For Cd2SO (P4/mmm), the aim was to find the biaxial strain in the (110) plane at which the volume per atom reaches 17.53 Å³, to within 0.02 Å³. The calculations were made with PBE in SIESTA. As it stands, we can compute results at -1, -0.5, 0, +0.5 and +1 % and at no other settings.

At 0 %, the first calculation gave 17.31 Å³. It is known that stretching a crystal usually gives it more volume. As the value was too low, the next run used +1 %, and the result was 17.52 Å³. As this is within the tolerance, no further runs were needed. The search took two runs in total.